### Searching among crystals of four elements for a wanted minimum direct gap

Out of 14 crystals of four elements, we look for a crystal whose minimum direct gap comes to 2.14 eV, allowing 0.10 eV. Its minimum direct gap is computed candidate by candidate with r2SCAN in the unnamed code. For each candidate, the mean atomic mass is known in advance, as shown in the following table.

<table>
<tr><th>candidate</th><th>structure</th><th>mean atomic mass (u)</th></tr>
<tr><td>Li4TiCO6</td><td>C2</td><td>15</td></tr>
<tr><td>Al2GaB3N6</td><td>P3m1</td><td>20</td></tr>
<tr><td>KNa2CuO2</td><td>I4mm</td><td>30</td></tr>
<tr><td>Al2Ga2Sb3As</td><td>R3m</td><td>79</td></tr>
<tr><td>Hf2NbGaO8</td><td>I-4</td><td>54</td></tr>
<tr><td>InCdAgSe3</td><td>Cm</td><td>95</td></tr>
<tr><td>Mg2Zn3Te3Se2</td><td>R3m</td><td>79</td></tr>
<tr><td>Sc3AlInN5</td><td>Cm</td><td>35</td></tr>
<tr><td>MgZn5Se2S4</td><td>P3m1</td><td>53</td></tr>
<tr><td>TiZnCS</td><td>R3m</td><td>39</td></tr>
<tr><td>BaCdBiF</td><td>P4/nmm</td><td>119</td></tr>
<tr><td>MgZn2CdS4</td><td>P3m1</td><td>49</td></tr>
<tr><td>Zn3Si2GeP6</td><td>C2</td><td>43</td></tr>
<tr><td>Sr2Ca2As2O</td><td>Imm2</td><td>60</td></tr>
</table>

The choice of candidates is guided by what earlier results show for crystals of four elements, namely that those with a higher mean atomic mass mostly have a smaller minimum direct gap.

1. Taking Al2GaB3N6 first, we obtain 4.22 eV.
2. That result is too high, so a crystal with a higher mean atomic mass comes next: Sr2Ca2As2O, whose mean atomic mass is 60 u. It gives 1.57 eV.
3. Being below the target, the result points toward a lower mean atomic mass, so we calculate MgZn2CdS4 (49 u) and find 2.19 eV.

The target is met by MgZn2CdS4, at 2.19 eV. This took three runs.